### Biaxial strain in the (110) plane needed to reach a target density for HfAl8Co4 (I4/mmm)

Goal: find the biaxial strain in the (110) plane at which HfAl8Co4 (I4/mmm) has a density of 5.876 g/cm³ within 0.020 g/cm³, using PBEsol calculations in VASP. At settings other than 0, +1.5, +3 and +4.5 %, no runs can be done.

The search begins at 0 %, with a result of 6.002 g/cm³. The value so far is too high. Since stretching a crystal usually lowers its density, the next run moves to +3 %, which gives 5.757 g/cm³. A straight line through the last two runs reaches the target at about +1.5 %. The nearest available setting, +1.5 %, gives 5.877 g/cm³. This falls within the tolerance, so the search for 5.876 g/cm³ ends with three runs.